## The effective electron mass of crystals that contain lead and the search for a target value

This search looked for a crystal among 9 crystals that contain lead with an effective electron mass of 0.519 mₑ, within 0.020 mₑ. The effective electron mass was computed one candidate at a time, with vdW-DF-cx in SIESTA.

For each candidate, the band gap was known from earlier calculations. The values were as follows.

| candidate | structure | band gap (eV) |
|---|---|---|
| Ge2PbTe3 | Immm | 0.5 |
| CsPbBr3 | cubic perovskite | 1.6 |
| PbF2 | Pnma | 4.2 |
| ZrHfPb2O6 | I4mm | 2.2 |
| GePbO2 | P4mm | 0.9 |
| PbS | rock salt | 0.4 |
| CsPbI3 | cubic perovskite | 1.3 |
| ZrSnPb2O6 | I4mm | 2.4 |
| TaPb2BiO6 | R-3 | 1.9 |

Earlier results for crystals that contain lead showed that those with a larger band gap mostly had a larger effective electron mass, and this was used to guide the choice of candidates.

For the first candidate, PbS, the effective electron mass was 0.145 mₑ. To bring the value up, a candidate with a larger band gap was needed. The choice was TaPb2BiO6 (R-3), at 1.9 eV, and its result was 0.731 mₑ. The last two results, joined by a straight line, pointed to a band gap of about 1.4 eV. The next candidate was therefore CsPbI3, with 1.3 eV, and it gave 0.154 mₑ. A straight line through the last two results put the target at a band gap of about 1.7 eV. Of the remaining candidates, CsPbBr3 came closest, with 1.6 eV, and it gave 0.202 mₑ. In total, four runs were made. Judging from the results and the rule used for the search, the band gap of the wanted crystal was expected to lie between 1.6 eV and 1.9 eV. None of the remaining candidates had a band gap in this range, so the search ended there. The closest value had been 0.731 mₑ, obtained for TaPb2BiO6 (R-3).